The task is to identify which of 9 crystals that contain tin has a mean nearest-neighbour distance within 0.030 Å of 2.378 Å, calculating the mean nearest-neighbour distance with PBE in GPAW for one candidate at a time.

Known values of mean atomic mass for all candidates:

\begin{tabular}{lr}
\hline
candidate & mean atomic mass (u) \\
\hline
Cs2SnPbI6 (P4/mmm) & 135.31 \\
Si2Ge3Sn5 (Cm) & 86.76 \\
ZnSnN2 (P3m1) & 53.03 \\
TiSnAs2Se2 (Imm2) & 79.06 \\
CaLi4CdSn2 (R-3m) & 52.21 \\
SiSn2C (P3m1) & 69.38 \\
MgV2SnO8 (Amm2) & 31.07 \\
ZrSn3O8 (I-42m) & 47.95 \\
AlCoRuSn (P4mm) & 76.42 \\
\hline
\end{tabular}

Earlier results for crystals that contain tin show that those with a higher mean atomic mass mostly have a larger mean nearest-neighbour distance. This guides the choice of candidates.

Candidate 1, AlCoRuSn, yields 2.626 Å. That is too high, so a crystal with a lower mean atomic mass comes next: ZnSnN2, with a mean atomic mass of 53.03 u. It gives 2.060 Å. A straight line through the last two results puts the target at a mean atomic mass of about 66.17 u. Of the remaining crystals, SiSn2C comes nearest (69.38 u) and gives 2.328 Å. After three runs, the search ends without a match. The results and the guiding rule place the required mean atomic mass between 69.38 u and 76.42 u, but no untried candidate falls in that interval. The nearest value came from SiSn2C, with 2.328 Å.